The task is to find the biaxial strain in the (0001) plane that gives Ti3VAl2C2 (P3m1) a mean nearest-neighbour distance of 2.261 Å, to within 0.001 Å. The mean nearest-neighbour distance is calculated with r2SCAN in VASP. Only the settings -1, 0, +1 and +2 % can be computed.

We begin at −1 %. The result is 2.253 Å. The value so far is too low. It is known that stretching a crystal usually moves its atoms apart. The next setting is therefore +1 %, on the side this points to. It gives 2.269 Å.

A linear estimate from the last two runs puts the target near 0.0 %. We run at 0 %, the closest available setting, and obtain 2.261 Å. This value is close enough to the target of 2.261 Å. No further run is needed.